Which of 9 crystals of space group P4/mmm has a basal-plane phonon-limited resistivity at 300 K of 16.1 μΩ cm, within 0.6 μΩ cm? We compute the basal-plane phonon-limited resistivity at 300 K one candidate at a time with r2SCAN in the unnamed code. From earlier calculations, the candidates have the following Drude plasma energies:

```
candidate  Drude plasma energy (eV)
PtRh                          9.127
Al2NiRu                       5.015
HfTiCN                        5.999
ZrHfC2                        3.289
Cu5Ag                         8.736
TiTaC2                        6.430
TiMoSi4                       4.475
TiAlMo2                       4.545
Ta2WMo3                       7.043
```

Earlier results show that, for crystals of space group P4/mmm, the basal-plane phonon-limited resistivity at 300 K is mostly lower when the Drude plasma energy is higher. This guides which candidate comes next. The first candidate is Cu5Ag, with a basal-plane phonon-limited resistivity at 300 K of 2.2 μΩ cm. Too low. Next is TiTaC2, with the lower Drude plasma energy of 6.430 eV, giving 15.6 μΩ cm. That matches 16.1 μΩ cm within tolerance, and this crystal is the one looked for, found after two runs.